# Which biaxial strain in the (100) plane brings InGe2SbTe5 (Cm) to the wanted density

I searched for the biaxial strain in the (100) plane at which the density of InGe2SbTe5 (Cm) is 5.68 g/cm³, give or take 0.02 g/cm³, using SevenNet-0 in SevenNet 0.13.0. Only 0, +1.5, +3 and +4.5 % are available as settings for these runs.

At +3 %, the first result was 5.52 g/cm³.

With the current value too low, and given that stretching a crystal usually lowers its density, the sensible next step was 0 %. It produced 5.84 g/cm³.

From a linear estimate through the last two runs, the target should be at about +1.5 %. At +1.5 %, the nearest available setting, the result was 5.68 g/cm³.

That was close enough, so the search ended after three runs.

The table that follows lists the same runs again, in the order in which they were made.

| strain (%) | density (g/cm³) |
|---|---|
| 3 | 5.52 |
| 0 | 5.84 |
| 1.5 | 5.68 |